Using PET-MAD-S 1.6 in UPET 0.3.1, we calculated the longitudinal speed of sound of one candidate at a time, looking among 10 crystals of space group P3m1 for a value of 5.07 km/s within 0.20 km/s. Before the search, we gathered the volume per atom of each candidate from earlier calculations:

```
candidate   volume per atom (Å³)
Al2GaSb3                    29.3
Al2GaP3                     20.4
Nb5MoP3C3                   13.4
AlGaIn4Sb6                  33.0
Al2GaAs3                    22.9
Nb2MoCN2                    10.8
ZrNbCN                      11.7
Mg4TeSeS2                   26.1
TiAl2Pt                     15.6
CsRbSnF6                    18.0
```

The choice was guided by earlier results for crystals of space group P3m1: among them, a larger volume per atom mostly came with a lower longitudinal speed of sound.

We began with Al2GaP3 and obtained 7.00 km/s. The last value exceeded the target, so Mg4TeSeS2, with its larger volume per atom of 26.1 Å³, was calculated next, giving 4.97 km/s. This crystal fell within the tolerance, so the search was complete after two runs.